# Adjusting biaxial strain in the (001) plane to reach a set in-plane stress for Zr2Ni (I4/mcm)

Aim: find the biaxial strain in the (001) plane at which Zr2Ni (I4/mcm) has an in-plane stress of 1.6 GPa, within 0.3 GPa. Calculations with PBE in VASP 6.6.1. Settings that can be run are limited to -1.6, -0.8, +0.8 and +1.6 %.

Starting at +1.6 %, the result is 2.9 GPa.

Value too high at this point. Because more stretching needs more tensile stress, the correction points toward -0.8 %. Run at -0.8 %: -1.5 GPa.

A straight line through the last two runs reaches the target at about +0.89 %. Nearest available setting +0.8 %: 1.5 GPa.

That meets the target 1.6 GPa within tolerance. Search stopped after three runs.